Using PBE in the unnamed plane-wave code, the effective electron mass of 10 crystals of space group I4/mcm is calculated one candidate at a time until one lies within 0.03 mₑ of 0.66 mₑ. The table below lists the band gap of each candidate from earlier calculations.

| candidate | band gap (eV) |
|---|---|
| LaScO3 | 3.33 |
| ScAlO3 | 2.81 |
| AlBiO3 | 1.56 |
| SrTiO3 | 1.92 |
| KBa4P3O | 1.28 |
| LuScO3 | 2.72 |
| SrSnO3 | 1.58 |
| YAlO3 | 3.71 |
| AlGaO3 | 0.58 |
| SrHfO3 | 4.12 |

Earlier results for crystals of space group I4/mcm show that those with a larger band gap mostly have a larger effective electron mass. This trend guides the choice of candidates. We start with AlGaO3, which gives 0.16 mₑ. Below the target, the search moves to a larger band gap and takes SrTiO3 (1.92 eV). This gives 0.62 mₑ. This lies below the target. With its larger band gap of 2.72 eV, LuScO3 is calculated next and gives 0.36 mₑ. Against the rule of thumb, the value for LuScO3 departs from the target. The band gap is therefore only a partial guide, and the search continues. Being below the target, this calls for a larger band gap. YAlO3, at 3.71 eV, gives 0.66 mₑ. This crystal meets the target of 0.66 mₑ within the tolerance, and the search stops.